At which strain along [001] under uniaxial stress does the uniaxial stress of Cu2O (Pn-3m) come to 0.404 GPa, within 0.040 GPa? This question is answered here with PBE calculations in VASP 6.6.1. Only the settings -1.5, -0.75, +0.75 and +1.5 % were available for the runs.

I started with a run at +0.75 %, which gives 0.206 GPa. Physics gives a clear hint here: more stretching needs more tensile stress. With the value too low, the next setting to try was +1.5 %, and it produced 0.414 GPa. This value is sufficiently close to the target, and so no further runs were needed.